We want the strain along [100] under uniaxial stress at which MgZnO2 (P4/mmm) has a density of 5.46 g/cm³. A deviation of up to 0.01 g/cm³ is acceptable. The calculations use rigid-ion Morse in LAMMPS 22 Jul 2025. Runs are available only at -1, 0, +1 and +2 %.

The first run, at 0 %, gives 5.44 g/cm³. At this point the value is too low. A known fact helps here: stretching a crystal usually lowers its density. It points the search toward -1 %. The value for -1 % is 5.47 g/cm³. That result is close enough to the target of 5.46 g/cm³. The search stops here. Interpolation gives about -0.67 % as the setting for exactly 5.46 g/cm³.